# A search through crystals that contain copper for a given formation energy

This search covers 8 crystals that contain copper. The goal is a formation energy of −0.86 eV/atom, within 0.03 eV/atom. Candidates are calculated one at a time with r2SCAN in VASP 6.6.1. The table below lists the mean nearest-neighbour distance of each candidate from earlier calculations.

| candidate | structure | mean nearest-neighbour distance (Å) |
|---|---|---|
| CuAgSn | I4/mmm | 2.712 |
| Cd2Cu2AsP | P-6m2 | 2.537 |
| Ni3Cu3Sb2 | Pmm2 | 2.594 |
| AlCuSeS | Pmm2 | 2.309 |
| LaAlCu2O4 | C2/m | 1.899 |
| AlCu | WC type | 2.569 |
| CdCu2PbTe4 | I-42m | 2.659 |
| Cu2AgAu | I4/mmm | 2.686 |

We know something about crystals that contain copper from earlier results. Their mean nearest-neighbour distance and formation energy mostly rise together. So a candidate with a larger mean nearest-neighbour distance likely has a higher formation energy. The first calculation is for CdCu2PbTe4. It gives −0.24 eV/atom. Too high. We move to a smaller mean nearest-neighbour distance and choose Cd2Cu2AsP (2.537 Å). The result is 0.02 eV/atom. Here the rule of thumb does not hold. The result for Cd2Cu2AsP went the wrong way. The mean nearest-neighbour distance is not the only thing that counts. We try further candidates. We are above the target. Next is AlCuSeS, with a smaller mean nearest-neighbour distance of 2.309 Å. Its result is −0.85 eV/atom. The result is close enough to the target. This crystal is the answer.